We search for the strain along a shortest lattice vector under uniaxial stress that brings the minimum direct gap of GeSnSe2S2 (single layer) to 0.31 eV, allowing 0.01 eV, using WC in GPAW 26.7.0. Runs are possible only at -1, 0, +1 and +2 %, so the answer is limited to these settings.

The search begins at +2 %, which gives 0.43 eV. Run one was made at the edge of the available settings. Its value was too high, which leaves settings on one side only. Setting +1 % comes next and gives 0.39 eV.

A linear estimate from the last two runs puts the target near −1.0 %. We run at −1 %, the closest available setting, and obtain 0.31 eV. That meets the target of 0.31 eV within the tolerance. The search ends after three runs.

Table of runs to date, in the order performed:

| strain (%) | minimum direct gap (eV) |
|---|---|
| 2 | 0.43 |
| 1 | 0.39 |
| −1 | 0.31 |